The task is to find the strain along [1-100] under uniaxial stress at which ZnS (P6_3mc) has a mean nearest-neighbour distance of 2.335 Å, allowing a deviation of 0.001 Å. To do so, we perform calculations with HSE06 in VASP. In the present case, a calculation can be run at -3, -2, -1 and 0 % only.

At 0 %, the calculated value is 2.349 Å. Our result is too high, and we use what is known to decide the next step. As stretching a crystal usually moves its atoms apart, the appropriate setting is −2 %. With it we obtain 2.335 Å. The value agrees with the target of 2.335 Å within the tolerance, which concludes the search after two runs.